Picking out one of the crystals of two elements with a given mean nearest-neighbour distance

We have 11 crystals of two elements and want the one whose mean nearest-neighbour distance is 2.7206 Å, within 0.0300 Å. Each candidate gets its own PW91 calculation in SIESTA, one after another. Here is the mean atomic mass for each candidate, known before we start:

```
candidate     structure  mean atomic mass (u)
Ag3Au        Cu3Au type                 130.1
TaV2        cubic Laves                  94.3
TiH2           fluorite                  16.6
Si9C              I-4m2                  26.5
AlCo          CsCl type                  43.0
CrN           rock salt                  33.0
TiO             WC type                  31.9
MgSe           wurtzite                  51.6
Mg2Ge      antifluorite                  40.4
AlSb        zinc blende                  74.4
ScCu2            I4/mmm                  57.3
```

For crystals of two elements, earlier results show that the mean atomic mass and the mean nearest-neighbour distance mostly rise together, with a higher mean atomic mass going along with a larger mean nearest-neighbour distance, and that guides the search.

First up is TiO, which gives 2.1604 Å. We're below the target, so we pick AlSb, whose mean atomic mass of 74.4 u is higher. That gives 2.7071 Å. With that result, close to 2.7206 Å, this crystal is the one the search was looking for.